The goal is a volume per atom of 11.81 Å³ for CoNiRu2Si4 (Cmmm), within 0.01 Å³. We look for the biaxial strain in the (010) plane that gives it. The runs use r2SCAN in VASP. There are runs at 0, +0.5, +1 and +1.5 %. Those are the only settings we can use.

The search begins at 0 %, which gives 11.70 Å³.

The value came out too low. What we know is that stretching a crystal usually gives it more volume. So +1 % is the sensible next step. It gives 11.77 Å³.

A linear estimate from the last two points puts the target near +1.57 %. We run at +1.5 %, the closest available setting. That gives 11.82 Å³.

That is close enough to the target. The search took three runs.

All the runs are collected in the table that follows. The order is the order in which they were made.

| strain (%) | volume per atom (Å³) |
|---|---|
| 0 | 11.70 |
| 1 | 11.77 |
| 1.5 | 11.82 |